For Si4SnC5 (P3m1), find the strain along [0001] under uniaxial stress at which the density comes to 4.27 g/cm³ within 0.01 g/cm³. Each run is a calculation with PBEsol in VASP 6.6.1. Runs can be done only at -2, -1, 0, +1 and +2 %.

Run one is made at 0 % and gives 4.24 g/cm³. Next step: -2 %, chosen because the value is too low and stretching a crystal usually lowers its density. This run gives 4.30 g/cm³. Next comes -1 %, the available setting nearest to -1.0 %, where a straight line through the last two runs reaches the target. It gives 4.27 g/cm³. This is within the tolerance, so the search ends here.